The question is at which share of Al replaced by Ti the volume per atom of AlRu (CsCl type) comes to 14.316 Å³, within 0.050 Å³. It is settled by MACE-MPA-0 calculations run in MACE. Runs are possible only at 0, 25, 50, 75 and 100 %.

A first calculation at 100 % yields 14.564 Å³. 50 % comes next, because the first run, made at an extreme setting, gave too high a value and left settings on one side only. Result: 14.104 Å³. By a straight line through the last two points, the target lies at about 73 %. The run at 75 %, the closest setting available, gives 14.290 Å³. The search ends with this run, as the result lies within the tolerance.

The runs, in the sequence they were carried out:

| share replaced (%) | volume per atom (Å³) |
|---|---|
| 100 | 14.564 |
| 50 | 14.104 |
| 75 | 14.290 |